**The Young's modulus of crystals of space group P1 and a search for a set value**

Which of 10 crystals of space group P1 has a Young's modulus of 45.5 GPa, within 5.0 GPa? We calculate the Young's modulus for one candidate at a time, using MACE-MPA-0+D3(BJ) in MACE 0.3.16.

Earlier calculations give the mean nearest-neighbour distance for each candidate. They are listed in the table below.

| candidate | mean nearest-neighbour distance (Å) |
|---|---|
| Al4In2WO12 | 1.8990 |
| Al3Ga2InAs2P4 | 2.3891 |
| Al5InAs2P4 | 2.3865 |
| Mg3ZnSi2Ge2O12 | 1.7575 |
| In2CdSeS3 | 2.5104 |
| Al2GaSbAsP | 2.4164 |
| CaAlGa3O7 | 1.8468 |
| Zn4Sn4SbP7 | 2.4223 |
| Ti2SiGeN4O2 | 1.7509 |
| Cd5Hg3Te6SeS | 2.7168 |

I used a trend from earlier results for crystals of space group P1. In these, a larger mean nearest-neighbour distance mostly comes with a lower Young's modulus.

1. We start with Al5InAs2P4. The result is 104.2 GPa.
2. This is too high. So we pick a crystal with a larger mean nearest-neighbour distance: Cd5Hg3Te6SeS, with 2.7168 Å. It gives 33.4 GPa.
3. The value is too low, so the next crystal needs a smaller mean nearest-neighbour distance. We try In2CdSeS3 (2.5104 Å) and get 46.0 GPa.

The value is close enough to 45.5 GPa. This crystal is the answer.